The thickness of a film with (110) faces is adjusted until the band gap of HgSe (zinc blende) lies within 0.030 eV of 0.870 eV. Each run uses rSCAN as implemented in GPAW. The crystal structures had been relaxed with r2SCAN before these calculations. Runs could be carried out at 4.3, 6.5, 8.7 and 10.9 Å and at no other setting.

The search begins at 6.5 Å, which gives 0.952 eV.

This value is too high. A single run does not show which way to go, so a second run is made at 8.7 Å. It gives 0.870 eV.

With this result, the target of 0.870 eV is met within the tolerance. The search is complete.